We look for the pressure at which Sr2ZrNbO6 (P4/mmm) has a lattice parameter a of 4.1339 Å, within 0.0060 Å. All runs use PET-OMat-S in UPET. Calculations can be run at 0, 4, 8 and 16 GPa and at no other settings.

At 16 GPa, the first run gives 4.0201 Å. The value so far is too low. Since pressure usually shortens the lattice parameters, the next run used 8 GPa, which gave 4.0709 Å. A straight line through the last two results meets the target at about −1.9 GPa, so we run at the nearest available setting, 0 GPa, and get 4.1334 Å. The result meets the target of 4.1339 Å within tolerance, and the search is complete.